I want to find, among 11 crystals that contain strontium, one with a bulk modulus of 128.6 GPa within 4.0 GPa. Each candidate is calculated separately with MACE-MPA-0 in MACE 0.3.16.

For each candidate I already know the formation energy from earlier calculations:

```
candidate	formation energy (eV/atom)
Ba2SrSn3O9 (Cmmm)	-2.332
Sr2ZrSnO6 (C2/m)	-2.906
SrCdSnH2 (P3m1)	-0.320
SrCaO2 (Pnma)	-2.875
Sr2NbRuO6 (P4/mbm)	-2.498
BaSrZrRuO6 (F-43m)	-2.651
Sr2Mg3As2O2 (I4/mmm)	-1.728
Sr2SbPO6 (Fm-3m)	-2.217
Sr2RuPbO6 (P4/mmm)	-1.794
SrCa2BiP (P4/mmm)	-0.905
SrGe4 (I4/mmm)	-0.211
```

Among crystals that contain strontium, a higher formation energy has mostly gone with a lower bulk modulus in earlier results, and this guides my choice.

My first choice is Sr2NbRuO6, which gives 143.0 GPa. To bring the value down I need a higher formation energy, so I calculate Ba2SrSn3O9 (-2.332 eV/atom) and find 134.4 GPa. The straight line through the last two results crosses the target at a formation energy of about -2.220 eV/atom. I therefore calculate Sr2SbPO6 (-2.217 eV/atom), which gives 131.1 GPa. With 131.1 GPa, Sr2SbPO6 is close enough to 128.6 GPa. The search took three runs.